Calculations with PBEsol in GPAW seek the pressure at which the density of MoB2 (P6/mmm) equals 7.774 g/cm³, within 0.020 g/cm³. Runs can be made at 0, 5, 10, 15 and 20 GPa only.

A first calculation at 0 GPa yields 7.546 g/cm³.
The last result was too low. In general, pressure raises the density. This led to 10 GPa as the next setting, with a result of 7.773 g/cm³.
This is within the tolerance, and the search ended.